The task is to find, among 13 crystals of space group I4/mmm, one whose maximum zone-centre phonon frequency without LO shift is 134 cm⁻¹ within 20 cm⁻¹. Calculations use PET-OMat-S in UPET 0.3.1, one crystal at a time.

The table lists the mean nearest-neighbour distance of every candidate, taken from earlier calculations.

\begin{tabular}{lr}
\hline
candidate & mean nearest-neighbour distance (Å) \\
\hline
Ba2La2CuO6 & 2.2555 \\
CePd2P2 & 2.5176 \\
CeRu2Si2 & 2.5542 \\
Al2Pt & 2.5794 \\
TaAl2Co & 2.7084 \\
Sb2TeS2 & 2.8751 \\
TaW2 & 2.7712 \\
ZrNb2CN2 & 2.2102 \\
In4Ni & 2.9138 \\
Zn6SnSe7 & 2.6364 \\
Hf2WC3 & 2.2281 \\
V2W & 2.6438 \\
InCo2Ni & 2.6220 \\
\hline
\end{tabular}

Among crystals of space group I4/mmm, a larger mean nearest-neighbour distance has mostly gone with a lower maximum zone-centre phonon frequency without LO shift in earlier results, and the choice follows this. The search starts with CePd2P2, which gives 400 cm⁻¹. The result exceeds the target, so the search moves to a larger mean nearest-neighbour distance: In4Ni (2.9138 Å) yields 144 cm⁻¹. This crystal is the one looked for, found after two runs.